### Matching a desired electron affinity within a set of single layers

Our question is which of 13 single layers has an electron affinity equal to 4.331 eV, within a tolerance of 0.080 eV. We answer it by calculating one candidate at a time, with WC in GPAW 26.7.0. Before these calculations were made, the structures were relaxed with r2SCAN.

For each candidate, the band gap is known from earlier calculations and is shown below.

| candidate | band gap (eV) |
|---|---|
| ZrSn2Se6 | 0.28 |
| CdBr2 | 3.24 |
| Bi2Te3 | 0.98 |
| ZrSn2S6 | 0.93 |
| PbBr2 | 2.62 |
| AlSe | 1.99 |
| ZrSn2Se5S | 0.38 |
| Hf2SeS3 | 0.97 |
| Sn2SeS3 | 1.04 |
| ZrHfO4 | 4.29 |
| Cd2PbBr6 | 3.22 |
| GeAs | 1.55 |
| ZrHfS4 | 1.06 |

Earlier results for single layers show that those with a larger band gap mostly have a smaller electron affinity. We use this trend to guide our choice.

A first calculation is made for Hf2SeS3. The result is 5.091 eV. Since the value is too high, the next candidate should have a larger band gap. We take AlSe (1.99 eV) and find 3.306 eV. Assuming a straight line through the two most recent points, the target should correspond to a band gap of about 1.40 eV. We therefore calculate GeAs, whose band gap of 1.55 eV is closest, and obtain 3.604 eV. This is too low, so we next choose a crystal with a smaller band gap: Bi2Te3, whose band gap is 0.98 eV. It gives 4.321 eV. With this result we have found the crystal we were looking for, and no further candidates need to be examined.